Here the goal is a bulk modulus of 186 GPa, to within 7 GPa, and the candidates are 11 crystals of space group Im-3m. Using PET-MAD-S 1.6 in UPET 0.3.1, we calculate them one at a time. Previous calculations provide a starting point: the volume per atom of each candidate, shown here.

| candidate | volume per atom (Å³) |
|---|---|
| Mg4Ag3Au | 17.728 |
| Cs4Sn3PbI12 | 48.954 |
| Al4RhRu3 | 13.250 |
| Y3ScCu4 | 19.851 |
| Sc4CuAu3 | 18.977 |
| Cs3RbF4 | 23.067 |
| Al4CoRu3 | 12.850 |
| Al4Rh3Ru | 13.264 |
| Cs4SnPb3I12 | 50.443 |
| YSc3Cu4 | 17.966 |
| Nb3W5 | 16.707 |

Among crystals of space group Im-3m, a larger volume per atom has mostly gone together with a lower bulk modulus in earlier results. That helps decide which candidate to try.

Our first calculation, for Y3ScCu4, gives 73 GPa. That falls short of the target, which points to a smaller volume per atom. The choice is Al4CoRu3, with a volume per atom of 12.850 Å³, and it comes out at 205 GPa. Drawing a straight line through the last two points suggests a volume per atom of roughly 13.858 Å³. The nearest remaining candidate is Al4Rh3Ru (13.264 Å³), which gives 185 GPa. With this result, the search is over: this is the crystal we wanted, found after three runs.